The task is to find which of 8 sheets that contain indium has an ionisation energy of 5.47 eV, within 0.02 eV. The ionisation energy is calculated one candidate at a time with LDA in SIESTA 5.4.2. For the crystal structures, a relaxation with another method, r2SCAN+D3(BJ), was done first.

Earlier calculations give the band gap for every candidate, listed here:

| candidate | form | band gap (eV) |
|---|---|---|
| In2SeS | 2 layers | 1.11 |
| InSe | 4 layers | 1.27 |
| In2Se3 | 2 layers | 0.79 |
| GaInSe2 | 2 layers | 0.98 |
| InSb2S4Cl | single layer | 1.41 |
| In6Se5S | 2 layers | 1.02 |
| InTe | 3 layers | 0.71 |
| In2TeSe | 2 layers | 0.87 |

Among sheets that contain indium, a larger band gap has mostly gone with a higher ionisation energy in earlier results. I used that to guide the choice. I started with InSb2S4Cl, which gives 6.18 eV. The result is above the target. I therefore moved to a crystal with a smaller band gap, namely GaInSe2 (0.98 eV), which gives 5.85 eV. This is more than the target, which points toward a smaller band gap. InTe, with 0.71 eV, gives 5.00 eV. A straight line through the last two results puts the target at a band gap of about 0.86 eV. Of the crystals left, In2TeSe comes nearest (0.87 eV), and it gives 5.46 eV. That is close enough to 5.47 eV, so the search stops with this crystal.